Among 11 crystals of space group Pbam, the one with a density of 6.50 g/cm³, within 0.20 g/cm³, was sought by calculating one candidate after another with MACE-MPA-0 in MACE.

The mean atomic mass, already known for each candidate, is listed in the following table.

```
candidate	mean atomic mass (u)
Ca2PbO4	50
Ba2SnO4	65
Sr2Mn2O5	41
Al2Ga2Bi2S9	60
Ti3Rh5	82
Sc2Pt3Si2	104
Mg2SnO4	33
Mg2SiO4	20
Ca2Cr2O5	29
Cd2SnO4	58
HfCd2O4	67
```

For crystals of space group Pbam, previous results indicate that the density is mostly higher when the mean atomic mass is higher, and the search made use of this. The first candidate is Al2Ga2Bi2S9, whose density comes out as 4.22 g/cm³. The value is too low, which points to a crystal with a higher mean atomic mass, and Ti3Rh5, whose mean atomic mass is 82 u, yields 9.35 g/cm³. A straight line through the last two results puts the target at a mean atomic mass of about 70 u. Of the candidates left, HfCd2O4 comes nearest, at 67 u, and it gives 8.15 g/cm³. To bring the value down, the search moves to a lower mean atomic mass and takes Ba2SnO4 (65 u), which gives 6.13 g/cm³. Taken together, the results so far and the rule guiding the search place the sought crystal at a mean atomic mass between 65 u and 67 u. None of the untried candidates falls in that interval, so the search ends here without a match. The nearest result was that of Ba2SnO4, at 6.13 g/cm³.